**A target minimum direct gap among sheets that contain phosphorus**

This search covers 9 sheets that contain phosphorus. The target is a minimum direct gap of 1.234 eV, within 0.060 eV. PBE+D3(BJ) calculations in GPAW are run for one candidate at a time.

Earlier calculations give the mean nearest-neighbour distance for every candidate. The following table lists them.

```
candidate            form  mean nearest-neighbour distance (Å)
AgSbP2Se6        2 layers                                2.328
SiGeP2       single layer                                2.303
ZnPS3            3 layers                                2.142
Hf2PS2Cl     single layer                                2.534
AsP              2 layers                                2.307
Pd3P2S8          3 layers                                2.118
Ti2AsPCl2        2 layers                                2.453
Li2Mo6P3Cl3  single layer                                2.509
AsPTeSe2     single layer                                2.509
```

The choice of candidates follows a trend seen in earlier results for sheets that contain phosphorus. In these, a larger mean nearest-neighbour distance usually comes with a smaller minimum direct gap.

We start with ZnPS3. The calculation gives 2.375 eV.

Too high, so we move to a larger mean nearest-neighbour distance. The candidate is AgSbP2Se6, at 2.328 Å. The calculation yields 1.363 eV.

The target is lower than this result. A candidate with a larger mean nearest-neighbour distance is therefore chosen. Ti2AsPCl2, at 2.453 Å, gives 0.582 eV.

After three runs, the screening stops without a suitable crystal. The wanted mean nearest-neighbour distance should lie between 2.328 Å and 2.453 Å, given the results and the rule that guided the search. No candidate left to try falls inside this window. The nearest value came from AgSbP2Se6, with 1.363 eV.